## Selecting from films with (100) faces by ionisation energy

Calculations with r2SCAN+D3(BJ) in the unnamed plane-wave code are used to search 13 films with (100) faces. The target is an ionisation energy of 7.93 eV, with a tolerance of 0.10 eV. One candidate is calculated at a time. We begin with known results. Earlier calculations provide the band gap of each candidate, as listed below.

```
candidate,crystal structure,film,band gap (eV)
ZrTiO4(100),I-4m2,5.8 Å,3.0
ZnP2(100),Pna2_1,4.6 Å,1.8
La4S3N2(100),Pnnm,6.8 Å,1.8
GaAlN2(100),P-4m2,11.0 Å,2.5
Zn4CdTe4Se(100),Imm2,6.4 Å,2.0
ScZrTaO6(100),P4_2nm,7.2 Å,3.9
SnO2(100),rutile,9.7 Å,2.2
NaScZn4N4(100),P2/m,17.3 Å,1.2
Ba2HfSe4(100),I4/mmm,12.8 Å,1.0
ZnCd2Se2S(100),I-4m2,10.5 Å,1.8
Sc4Se2SO3(100),C2,4.4 Å,2.1
Ag2SnSeS2(100),Cmc2_1,6.1 Å,1.8
ZnO(100),P4_2/mnm,11.0 Å,1.4
```

The choice is guided by a trend. For films with (100) faces, those with a larger band gap mostly show a higher ionisation energy.

We begin with Sc4Se2SO3(100). The result is 5.60 eV. The value is too low. A larger band gap is called for, so ScZrTaO6(100) comes next (3.9 eV). The result is 7.90 eV. This crystal meets the requirement, and the search ends.